At which thickness of a film with (110) faces does VN (zinc blende) have a surface energy of 1.16 J/m², within 0.01 J/m²? Calculations with MACE-MPA-0 in MACE provide the answer. It is worth keeping in mind that the runs are limited to a fixed set of settings, namely 4.6, 7.7, 10.8 and 13.8 Å.

We start at 7.7 Å and obtain 1.18 J/m². Too high, then. To learn which way to go, a second run is made at 10.8 Å, and it gives 1.16 J/m². This is within the tolerance of the target, so the search ends here.